This study seeks the biaxial strain in the (100) plane that brings the volume per atom of ZrTiO4 (I4_1/amd) to 12.42 Å³, within 0.01 Å³, by means of rigid-ion Morse calculations with LAMMPS. Calculations could be carried out only at 0, +0.5, +1 and +1.5 %.

The search starts at 0 % and returns 12.36 Å³.

The current value is too low. As stretching a crystal usually gives it more volume, the appropriate next setting is +1 %, for which the calculation returned 12.47 Å³.

From a linear estimate through the last two points, the target is expected near +0.55 %. We therefore run at +0.5 %, the closest available setting, and obtain 12.42 Å³.

This value lies within the tolerance, and the search therefore ends after three runs.